Target: a maximum zone-centre phonon frequency without LO shift of 766.60 cm⁻¹, within 30.00 cm⁻¹, among 12 crystals that contain potassium. Candidates are calculated one at a time with r2SCAN in the unnamed code.

Earlier calculations give the following values of bulk modulus for the candidates.

<table>
<tr><th>candidate</th><th>bulk modulus (GPa)</th></tr>
<tr><td>K4TaSbO6 (P3)</td><td>44.58</td></tr>
<tr><td>K2ZnCdP2 (P-6m2)</td><td>36.64</td></tr>
<tr><td>K3NaSe2O8 (P-3m1)</td><td>34.29</td></tr>
<tr><td>K2TaSbO6 (Fm-3m)</td><td>192.42</td></tr>
<tr><td>KLaTi2O6 (Fm-3m)</td><td>196.70</td></tr>
<tr><td>K2TaBiO6 (Fm-3m)</td><td>160.74</td></tr>
<tr><td>K3Ta2NbO9 (P4/mmm)</td><td>204.51</td></tr>
<tr><td>KNaTa2O6 (P4/mmm)</td><td>210.74</td></tr>
<tr><td>KInSe2 (R-3m)</td><td>41.00</td></tr>
<tr><td>KBiO2 (R-3m)</td><td>76.47</td></tr>
<tr><td>KAg2Cl3 (Immm)</td><td>34.02</td></tr>
<tr><td>KNaAl2Te4 (I422)</td><td>22.42</td></tr>
</table>

For crystals that contain potassium, earlier results indicate that bulk moduli and maximum zone-centre phonon frequencies without LO shift mostly rise together. Candidates are chosen accordingly. Candidate 1, K2ZnCdP2: maximum zone-centre phonon frequency without LO shift 325.74 cm⁻¹. Below target. K2TaSbO6, whose bulk modulus is higher at 192.42 GPa, gives 886.82 cm⁻¹. A straight line through the last two results puts the target at a bulk modulus of about 159.04 GPa. Nearest among those left: K2TaBiO6 (160.74 GPa), giving 839.34 cm⁻¹. Above target. KBiO2, whose bulk modulus is lower at 76.47 GPa, gives 403.64 cm⁻¹. The search ended without a match. The results so far and the search rule place the wanted bulk modulus between 76.47 GPa and 160.74 GPa. No untried candidate falls in that range. The closest result was for K2TaBiO6, at 839.34 cm⁻¹.